We want the biaxial strain in the (100) plane at which the density of W2MoO9 (Cmmm) comes to 5.66 g/cm³, give or take 0.03 g/cm³. Calculations with MACE-MPA-0 in MACE should tell us. We can run the calculations at -3, -1.5, 0, +1.5 and +3 % and at no other settings.

Our first run is at 0 %. It comes out at 5.38 g/cm³. So far the result is too low. We know that stretching a crystal usually lowers its density, so that points to -3 % as the next setting. It gives 5.65 g/cm³. That result is within the tolerance, which wraps up the search after two runs.